We have 12 crystals that contain cadmium and want one whose Debye temperature is 271 K, give or take 10 K. We calculate the Debye temperature for one candidate after another with MACE-MPA-0 in MACE. Earlier calculations already give the mean nearest-neighbour distance of each candidate, so we list them here.

| candidate | mean nearest-neighbour distance (Å) |
|---|---|
| Ca2ZnCdO4 (P-42m) | 2.1251 |
| Mg4CdPdAs4 (Pm) | 2.6590 |
| SrCd2Sb2 (P-3m1) | 3.0136 |
| BaSrCd4As4 (P-3m1) | 2.8727 |
| CdHgTeSe (P3m1) | 2.7643 |
| CdF2 (fluorite) | 2.3785 |
| ZnCdHgTe3 (Cm) | 2.7529 |
| MgCdSeS (Pmm2) | 2.5431 |
| CdPtPb (half-Heusler) | 2.8720 |
| MgAl4CdS8 (F-43m) | 2.4433 |
| SrLi8CdB4O12 (P2/m) | 1.6552 |
| ZnCd2O3 (C2/m) | 2.1929 |

If we look at earlier results for crystals that contain cadmium, a larger mean nearest-neighbour distance mostly comes with a lower Debye temperature. We choose the next candidate with that in mind.

We begin with ZnCdHgTe3 and get 160 K. That lands too low. We choose CdF2, which has a smaller mean nearest-neighbour distance of 2.3785 Å, and get 275 K. That is the one we want, so we stop the search after two runs.